Tuning the lattice parameter c of MgZn2O3 (P3m1) by pressure

At which pressure does the lattice parameter c of MgZn2O3 (P3m1) come to 7.89 Å, to within 0.01 Å? Calculations with PBE in GPAW are used to find out. Settings other than 0, 2, 4 and 6 GPa cannot be run.

The first run, at 0 GPa, gives 7.97 Å. Pressure usually shortens the lattice parameters, and the value so far is too high. The next run accordingly uses 2 GPa and yields 7.92 Å. A linear estimate from the last two points puts the target near 3.2 GPa. The run at 4 GPa, the closest available setting, gives 7.89 Å. The result is within the tolerance, so no further runs are needed. Total: three runs.

The runs described above are listed below in the order in which they were performed.

```
pressure (GPa)  c (Å)
0                7.97
2                7.92
4                7.89
```